**Which of the crystals that contain cadmium reaches the target formation energy**

Using LDA in CP2K, we calculate the formation energy of 12 crystals that contain cadmium one by one until one reaches -0.621 eV/atom within 0.040 eV/atom.

The following table collects the volume per atom of the candidates, taken from earlier calculations.

| candidate | volume per atom (Å³) |
|---|---|
| Cd4As2Se (P-6m2) | 28.19 |
| Cd6Sn2TeSe7 (Pm) | 23.33 |
| Cd4TeSeS2 (Pmm2) | 27.26 |
| Cd3SeS2 (I4/mmm) | 20.32 |
| CdHgTeS (Pmm2) | 28.90 |
| Sc2CdSnO6 (P-6m2) | 12.71 |
| CdS (rock salt) | 19.50 |
| CdBiClO2 (P2_1/m) | 18.13 |
| CaCd2BiAs (P3m1) | 25.71 |
| Cd3Se2S (Imm2) | 26.44 |
| CdHgSeS (R3m) | 26.13 |
| Zn2CdTe2Se (Cm) | 27.24 |

Among crystals that contain cadmium, a larger volume per atom mostly goes with a higher formation energy, according to earlier results. The search uses this to pick the next candidate. CaCd2BiAs comes first and gives -0.466 eV/atom. Too high. The next candidate, Cd6Sn2TeSe7, has a smaller volume per atom (23.33 Å³) and yields -0.423 eV/atom. Cd6Sn2TeSe7 breaks the rule of thumb, since its result moves away from the target. Other factors besides the volume per atom matter, so the search continues. Since the value lies above the target, we choose a smaller volume per atom and calculate Cd3SeS2 (20.32 Å³), which gives -0.537 eV/atom. A linear estimate from the last two results suggests a volume per atom of about 18.10 Å³. Among those left, CdBiClO2 is nearest, at 18.13 Å³. Its result is -1.288 eV/atom. From a linear estimate, the target lies at a volume per atom of about 20.08 Å³. Among the candidates left, CdS is closest with 19.50 Å³, giving -0.595 eV/atom. This crystal meets -0.621 eV/atom, and the search concludes.